At what share of Ir replaced by Pd does the density of states near the Fermi level of Co3Ir (P-6m2) reach 1.027 states/eV per atom, within 0.008 states/eV per atom? We answer this with PBEsol calculations in the unnamed plane-wave code. The calculations can be done at 0, 25, 50, 75 and 100 %. No other settings are available.

We start at 75 %. The result is 1.005 states/eV per atom. This is below the target. One point alone shows no direction, so we add a run at 50 %. It gives 1.047 states/eV per atom. Here the search ends without a match. Between the neighbouring settings 50 % and 75 %, the results bracket 1.027 states/eV per atom. Neither is close enough. The closer one is 50 %, at 1.047 states/eV per atom. A straight-line estimate puts the target at roughly 62 %.